### Finding a crystal with a wanted formation energy among crystals that contain lanthanum

Among 11 crystals that contain lanthanum, we want one with a formation energy of -0.713 eV/atom, accepting a deviation of up to 0.100 eV/atom. The candidates are run one by one with PBE in VASP. We start from the mean nearest-neighbour distance of each candidate, which earlier calculations provide:

```
candidate,structure,mean nearest-neighbour distance (Å)
La2CoNiS6,R-3,2.437
LaB2C2,P4/mbm,1.798
LaZnPt2,P4/mmm,2.845
SrLaSn2O6,R32,2.213
La7Ni3,P6_3mc,2.881
BaLaBi2Sb2,Cm,3.201
LaBiTe3,Cmcm,3.053
LaNbO4,P2/c,2.003
LaAuSi,I4_1md,2.762
LaScO3,P2_1/m,2.099
La2CoO4,I4/mmm,2.150
```

Among crystals that contain lanthanum, a larger mean nearest-neighbour distance has mostly gone together with a higher formation energy in earlier results. That trend helps decide which candidate to try next.

Our first calculation was for BaLaBi2Sb2. Its formation energy is -0.606 eV/atom. The target lies lower, so we went to a crystal with a smaller mean nearest-neighbour distance: La7Ni3, at 2.881 Å, which gives -0.236 eV/atom. Against the rule of thumb, La7Ni3 takes us further from the target. Clearly the mean nearest-neighbour distance is not the only factor. Since the value is too high, we picked LaAuSi, which has a smaller mean nearest-neighbour distance of 2.762 Å. The result is -0.851 eV/atom. From a linear estimate through the last two points, the target corresponds to a mean nearest-neighbour distance near 2.789 Å. The closest candidate left is LaZnPt2, at 2.845 Å, which yields -0.709 eV/atom. With this value inside the tolerance, the search is complete and this crystal is the answer.